Among 11 lead-doped crystals, one with a change in volume per atom of 1.815 %, within 0.100 %, is sought. The change in volume per atom is calculated for one candidate after another with MACE-MPA-0 in MACE. For each candidate, the distance to the site's neighbours from earlier calculations is shown in the table.

| candidate | crystal structure | defect | mean distance to neighbours (Å) |
|---|---|---|---|
| ZrO2 | P4_2/nmc | Pb-doped, cell of 24 atoms | 2.1380 |
| InN | zinc blende | Pb-doped, cell of 32 atoms | 2.3048 |
| GaIn3O6 | R3 | Pb-doped, cell of 40 atoms | 2.2388 |
| Ti3Sb | Pm-3n | Pb-doped, cell of 32 atoms | 2.9433 |
| LiMg2 | P-3m1 | Pb-doped, cell of 24 atoms | 3.2121 |
| GeSn | P3m1 | Pb-doped, cell of 24 atoms | 2.8513 |
| InGaZnO4 | R3m | Pb-doped, cell of 28 atoms | 2.1741 |
| ZrTiSn2 | Pmn2_1 | Pb-doped, cell of 32 atoms | 3.0591 |
| AlBiO3 | R3c | Pb-doped, cell of 40 atoms | 2.5594 |
| InSb | zinc blende | Pb-doped, cell of 32 atoms | 2.9891 |
| SiGe | P6_3mc | Pb-doped, cell of 32 atoms | 2.6140 |

Earlier results for lead-doped crystals show that a larger distance to the site's neighbours mostly goes with a smaller change in volume per atom. This is used to guide the choice.

Pb-doped GaIn3O6 is calculated first and yields 3.109 %.

Too high a value is obtained, so the search moves to a larger distance to the site's neighbours. For Pb-doped SiGe, with 2.6140 Å, the result is 1.832 %.

This crystal matches the target of 1.815 %, and the search is stopped.